Finding the pressure that gives Zr3Fe4Sb2 (P-62m) the wanted lattice parameter a

This section looks for the pressure that brings the lattice parameter a of Zr3Fe4Sb2 (P-62m) to 6.4741 Å within 0.0050 Å. Each run is a PET-OMAD-S calculation in UPET. The settings we are able to run are 0, 1.5, 3, 4.5 and 6 GPa, and no others.

The first run, at 0 GPa, gives 6.5449 Å. It helps to remember that pressure usually shortens the lattice parameters. Our value is too high, so 3 GPa is the next setting on the right side, and it gives 6.4960 Å. Drawing a straight line through the last two results, the target lies near 4.3 GPa. The nearest available setting, 4.5 GPa, gives 6.4737 Å. The result lies within the tolerance, which completes the search.